In this exercise, the effective hole mass of 10 crystals of four elements is calculated candidate by candidate with PBE+D3(BJ) in GPAW 26.7.0, until one is found at 0.22 mₑ within 0.01 mₑ. The geometries were not optimized anew: they had been relaxed beforehand with PBEsol. For each candidate, the minimum direct gap has already been calculated. The table gives these values.

```
candidate    structure  minimum direct gap (eV)
Al6SbAs2P3          C2                     1.15
AlGaInP3          Imm2                     1.54
MgZnCd2Te4          Cm                     1.13
Al2In2SbP3        Cmm2                     0.44
Zn2Cd2TeSe3       P3m1                     0.61
Ga4In2AsP5          Cm                     0.61
In4TeSeS2           Pm                     1.18
MgZn2CdS4         P3m1                     1.71
Zn2GaCuS4        I-42m                     1.35
Be2Cd2TeSe3       P3m1                     1.19
```

Since earlier results for crystals of four elements show that a larger minimum direct gap mostly accompanies a larger effective hole mass, we let the minimum direct gap guide the choice.

We begin with MgZnCd2Te4, for which the calculation gives 0.26 mₑ. Since the value is too high, the next candidate should have a smaller minimum direct gap. We choose Zn2Cd2TeSe3 (0.61 eV), which gives 0.22 mₑ. This meets the requirement, and the search is complete after two runs.